The lattice parameter c of In2CdGeO6 (P-6m2) is to be brought to 11.996 Å, within 0.030 Å, by choosing the pressure. Calculations use r2SCAN in VASP. Only the settings 0, 2.5, 5, 7.5 and 10 GPa are available for calculation.

The search starts at 0 GPa, which gives 12.424 Å. The search has so far given a value that is too high. We used the fact that pressure usually shortens the lattice parameters to choose the next setting. That setting is 5 GPa. The result is 12.123 Å. The last two runs, joined by a straight line, point to about 7.1 GPa. The closest available setting, 7.5 GPa, gives 12.007 Å. The deviation from 11.996 Å is within the tolerance. In total, the search took three runs.

The table below summarizes the runs described above in their original sequence.

| pressure (GPa) | c (Å) |
|---|---|
| 0 | 12.424 |
| 5 | 12.123 |
| 7.5 | 12.007 |